## Choosing the strain along [001] under uniaxial stress that gives Al2InN3 (Cmc2_1) a target uniaxial stress

Let us find the strain along [001] under uniaxial stress at which Al2InN3 (Cmc2_1) reaches a uniaxial stress of 3.530 GPa, to within 0.300 GPa. We try settings one at a time, calculating each with VASP 6.6.1 at the PBEsol level. The available settings are limited to -1.5, -0.75, +0.75 and +1.5 %.

We start at +0.75 %. The result is 1.748 GPa. So far the result is too low. Here it helps that more stretching needs more tensile stress. Following that, we move to +1.5 %, which gives 3.550 GPa. The result falls within the tolerance, so the search is finished after two runs.